Calculations with PBE, performed in VASP 6.6.1, are used to determine the biaxial strain in the (0001) plane at which the strain normal to the plane of Al2O3 (R-3c) equals −0.48 % to within 0.05 %. Within this study, a crystal can be evaluated at -1, -0.5, +0.5 and +1 % only.

A first calculation is made at −1 % and returns 0.48 %. So far the value is too high. It is known that a crystal that is stretched in a plane usually gets thinner across it. The search therefore moves to +0.5 %, and the result is −0.24 %. A linear estimate from the two latest runs gives approximately +1.00 %. The nearest available setting is +1 %, where the result is −0.47 %. This is within the tolerance around the target, and no further runs are needed. The search required three runs in total.

The complete set of runs, arranged in the order in which they were made, is given in the table below.

| strain (%) | normal strain (%) |
|---|---|
| −1 | 0.48 |
| 0.5 | −0.24 |
| 1 | −0.47 |